Selecting from crystals of space group Cmc2_1 on the basis of band gap

The aim is to identify, from 9 crystals of space group Cmc2_1, a crystal whose band gap equals 1.5 eV with a tolerance of 0.1 eV. Candidates are calculated one after another with HSE06 in VASP 6.6.1.

The formation energy of each candidate, known from earlier calculations, is listed below.

```
candidate,formation energy (eV/atom)
Ag2SnTe2Se,-0.2491
Si3GeC2,0.0660
Si3Ge2C,0.0916
BaMgF4,-3.8868
Cu2SiS3,-0.5713
Ga4SbAs3,-0.3852
Ba2MgAs2,-1.2201
BaCaSnO4,-2.4169
Mg2CdSeS2,-1.2609
```

Earlier results for crystals of space group Cmc2_1 indicate that those with a higher formation energy mostly have a smaller band gap, and this trend guides the choice of candidates. The first candidate, Si3GeC2, gives a band gap of 1.9 eV. The result is above the target, so Si3Ge2C, with a higher formation energy of 0.0916 eV/atom, is calculated next and gives 1.5 eV. The result agrees with 1.5 eV within the tolerance, so this crystal is the one sought.